**Search for a wanted bulk modulus among crystals with the zinc-blende structure**

The goal is a bulk modulus of 35.4 GPa, within 5.0 GPa, and the candidates are 16 crystals with the zinc-blende structure. Calculations with MACE-MPA-0 in MACE are done for one candidate at a time.

The table below lists the mean nearest-neighbour distance of every candidate, taken from earlier calculations.

```
candidate  mean nearest-neighbour distance (Å)
HfN                                     2.1013
MgSe                                    2.6009
GaN                                     1.9649
SnC                                     2.1854
InP                                     2.5891
GaSb                                    2.6860
HgS                                     2.6025
CdS                                     2.5755
BAs                                     2.0811
HgSe                                    2.7236
SiGe                                    2.4157
AlP                                     2.3769
HgTe                                    2.8876
BP                                      1.9609
BN                                      1.5741
GeSn                                    2.6447
```

The selection is guided by a trend seen in earlier results for crystals with the zinc-blende structure: a larger mean nearest-neighbour distance mostly comes with a lower bulk modulus.

Starting with GaN, the calculated bulk modulus is 153.0 GPa. Since the value is too high, the next choice is SiGe, with a larger mean nearest-neighbour distance of 2.4157 Å. The result is 75.2 GPa. From the last two results, a straight line reaches the target at a mean nearest-neighbour distance of roughly 2.6463 Å. The remaining candidate closest to this is GeSn, at 2.6447 Å, and it gives 52.1 GPa. A straight line through the last two results puts the target at a mean nearest-neighbour distance of about 2.8103 Å. Of the candidates left, HgTe comes nearest, at 2.8876 Å, and it gives 38.1 GPa. This is the crystal the search was looking for.